At what pressure does the lattice parameter b of HfTi5Si6 (Pmmm) reach 4.147 Å, within 0.010 Å? To be settled by r2SCAN calculations in VASP. Calculations are limited to the settings 0, 5, 10 and 20 GPa.

Starting at 20 GPa gives 3.949 Å. As the value is too low and pressure usually shortens the lattice parameters, the search moves to 5 GPa. This gives 4.147 Å. This is close enough to 4.147 Å, so the search ends here, after two runs.